The goal is a mean nearest-neighbour distance of 1.908 Å for AlN (wurtzite), give or take 0.002 Å. The question is what biaxial strain in the (0001) plane gets there. We use PBE calculations in Quantum ESPRESSO to find out. Runs were possible at a fixed set of settings only. These were -1.5, -0.75, 0, +0.75 and +1.5 %.

We start at +0.75 %. The result is 1.913 Å. It is known that stretching a crystal usually moves its atoms apart. With the value too high, the search turns to -0.75 %. The result there is 1.895 Å. A straight line through the last two runs hits the target at about +0.33 %. The nearest available setting is 0 %. It gives 1.904 Å. The best the search can offer is 0 %, with 1.904 Å. It is not within the tolerance. The target of 1.908 Å lies between the results for the neighbouring settings 0 % and +0.75 %. On a straight line between those results, it would be reached at about +0.33 %.